Screening sheets that contain tellurium by ionisation energy

Looking for an ionisation energy of 5.864 eV within 0.050 eV among 17 sheets that contain tellurium, calculating one candidate at a time with PBE+D3(BJ) in GPAW.

For a start, here is the band gap of each candidate from earlier calculations.

```
candidate,form,band gap (eV)
GaTeCl,3 layers,2.189
Sb2Te3,3 layers,0.269
Y2Te2Se,"parallel, Te over Te",0.680
BiAsTe2Se,single layer,0.755
Bi4Te2Se3S,single layer,0.820
In8Te2Se5S,single layer,1.517
Bi4Te3Se3,single layer,0.947
Bi2Sb4Te7Se2,single layer,0.627
InTe,"parallel, Te over In",1.021
Sn4TeSe4S3,single layer,0.695
InTeI,single layer,1.988
Bi2Sb4Te3Se6,single layer,0.796
TeO2,2 layers,2.319
Bi4Te4SeS,2 layers,0.525
Bi5SbTe9,2 layers,0.515
Bi2SbAsTe5Se,single layer,0.537
CrSiTe3,single layer,0.382
```

Earlier results for sheets that contain tellurium show that those with a larger band gap mostly have a higher ionisation energy, which helps pick the next candidate. We started with Sb2Te3. Its ionisation energy comes out at 4.535 eV. Below target. Next is InTeI, with a larger band gap (1.988 eV). Result: 6.021 eV. Since the value exceeds the target, the next candidate is In8Te2Se5S, whose band gap is smaller at 1.517 eV. Its result is 5.823 eV. That matches 5.864 eV within the tolerance, so this is our crystal.